Screening of crystals of space group C2 for a target band gap

Among 15 crystals of space group C2, a crystal with a band gap of 1.187 eV within 0.100 eV is sought. The band gap is calculated for one candidate at a time, with r2SCAN+D3(BJ) in GPAW. Values of mean atomic mass, already known, are tabulated for the candidates below.

| candidate | mean atomic mass (u) |
|---|---|
| CuSbP2Se6 | 72 |
| ZrTiI8 | 115 |
| Ta2I2F11 | 55 |
| AuSbP2Se6 | 85 |
| TeSeO6 | 38 |
| MnH4SCl2O | 20 |
| TiBr2Cl2 | 56 |
| AgSbP2Se6 | 77 |
| TiBr3Cl | 65 |
| Te5Se | 119 |
| Pt2SnSe4S2 | 99 |
| Sb2I2F11 | 47 |
| TeSe2 | 95 |
| B2AsN | 28 |
| ZnGeCl6 | 44 |

Earlier results for crystals of space group C2 show that those with a higher mean atomic mass mostly have a smaller band gap. For crystals of space group C2, this is used to guide the choice.

The first candidate is ZnGeCl6, with a calculated band gap of 2.852 eV. As the last value lies above the target, Pt2SnSe4S2, with a higher mean atomic mass of 99 u, follows. It yields 0.928 eV. A straight line through the last two results puts the target at a mean atomic mass of about 92 u. Of the remaining candidates, TeSe2 comes nearest (95 u) and gives 0.765 eV. Contrary to the rule of thumb, the value for TeSe2 lies further from the target. The mean atomic mass is therefore not the only factor, and the search goes on. With the result too low, AuSbP2Se6 is calculated next, as its mean atomic mass of 85 u is lower. The value obtained is 1.260 eV. With 1.260 eV, AuSbP2Se6 meets the target of 1.187 eV after four runs.